Selecting among crystals that contain caesium by refractive index

The task is to find, among 15 crystals that contain caesium, a crystal with a refractive index of 2.153. The tolerance is 0.030. The calculations use PBE in the unnamed code, one candidate at a time. The band gap of every candidate is known from earlier calculations. It is shown below.

```
candidate    structure  band gap (eV)
Cs2ZrCl6         Fm-3m            3.7
Cs2SnCl6         Fm-3m            2.7
Cs2PtF6          P-3m1            2.6
Cs2Rb3KBr6        Cmmm            4.0
CsCl         rock salt            4.8
Cs2HgPdCl6      I4/mmm            1.3
Cs2HgPdICl5       I4mm            1.4
Cs2SiF6          Fm-3m            6.9
Cs2YAgF6         Fm-3m            3.4
CsF          rock salt            5.3
CsTlSnF6          P3m1            5.0
CsGaF4           I-4m2            5.6
Cs2Pb2I3Cl3      P-4m2            1.9
Cs4TiGeCl12       R-3m            2.3
Cs2PtCl6         Fm-3m            2.0
```

We use a rule from earlier results for crystals that contain caesium. In these crystals, the refractive index mostly falls as the band gap rises. So a larger band gap points to a lower refractive index.

1. CsCl is the first candidate. It gives a refractive index of 1.538.
2. This result is too low. A crystal with a smaller band gap is tried next. That is Cs2HgPdICl5, with a band gap of 1.4 eV. It gives 2.144.

The value meets the target of 2.153. The search ends with this crystal.